### Finding the pressure that gives Ga2O3 (R-3c) a chosen band gap

The aim is to find the pressure at which Ga2O3 (R-3c) has a band gap of 5.22 eV, within 0.03 eV. The runs were made with GLLB-SC in GPAW. The calculations start from structures that had been relaxed beforehand with PBEsol. The choice is limited to 0, 3, 6 and 12 GPa, since these are the only settings at which runs can be made.

The search starts at 0 GPa, with a result of 4.87 eV. A result below the target from the first run, made at an extreme setting, leaves only one side of the range to explore. The search therefore moves to 3 GPa, where the value is 5.05 eV.

A straight line through the last two runs reaches the target at about 5.8 GPa. The nearest available setting is 6 GPa, which gives 5.21 eV. This meets the target of 5.22 eV within the tolerance, and no further runs are needed.